### Adjusting the pressure to set the lattice parameter a of Ag5AsBr2 (R-3m)

The question here is which pressure brings the lattice parameter a of Ag5AsBr2 (R-3m) to 4.2613 Å within 0.0020 Å, and we address it with PET-OMAD-S in UPET. Because the runs could be performed only at 0, 0.5, 1 and 1.5 GPa, the search for the wanted value is restricted to these settings.

At 0.5 GPa, the initial run gives 4.2916 Å. The value so far was too high. Because pressure usually shortens the lattice parameters, the next run used 1.5 GPa, which gave 4.2599 Å. This meets the target of 4.2613 Å within the tolerance, and the search stops.